## The minimum direct gap of LuTaO4 (P-4m2) as we varied the pressure

The question was at which pressure the minimum direct gap of LuTaO4 (P-4m2) would reach 2.691 eV, within 0.004 eV, and we answered it with PBE calculations in GPAW. Only the settings 0, 5, 10, 15 and 20 GPa are admissible for the calculations.

The first run, at 0 GPa, gave 2.704 eV.

That first run, at the outermost setting, gave a value that was too high. Nothing lay past it, so we went the other way to 10 GPa, and the result was 2.692 eV.

That fell inside the tolerance, and we were done after two runs.